### The Fermi velocity of PtPb (NiAs type) as a function of biaxial strain in the (10-10) plane

For PtPb (NiAs type), we search for the biaxial strain in the (10-10) plane that gives a Fermi velocity of 8.200 ×10⁵ m/s within 0.020 ×10⁵ m/s. The runs use PBEsol in Quantum ESPRESSO. Calculations are available only at -1, -0.5, 0, +0.5 and +1 %.

At 0 %, the result is 8.005 ×10⁵ m/s.

Too low so far. With one run, the way is unclear. We test +1 %, which gives 7.777 ×10⁵ m/s.

A straight line through the last two points meets the target near −0.86 %. We take −1 %, the nearest setting, which gives 8.211 ×10⁵ m/s.

The target is reached within the tolerance. In total, three runs were made.